Target: a Fermi velocity of 3.711 ×10⁵ m/s, within 0.010 ×10⁵ m/s, for Co2RhRu (P3m1). Setting varied: biaxial strain in the (0001) plane. Method: PBE in Quantum ESPRESSO 7.5. Before these calculations, all structures had been relaxed with PBEsol. Calculations are available only at -1.5, -0.75, 0, +0.75 and +1.5 %.

At +1.5 %, the first run yields 3.564 ×10⁵ m/s.

Since the first run sat at the edge of the available settings and fell short of the target, the search can move in one direction only. 0 % comes next and yields 3.664 ×10⁵ m/s.

A straight line through the two latest results meets the target near −0.70 %, so the next run uses −0.75 % and gives 3.714 ×10⁵ m/s.

This matches the target within the tolerance. The search ends here, after three runs.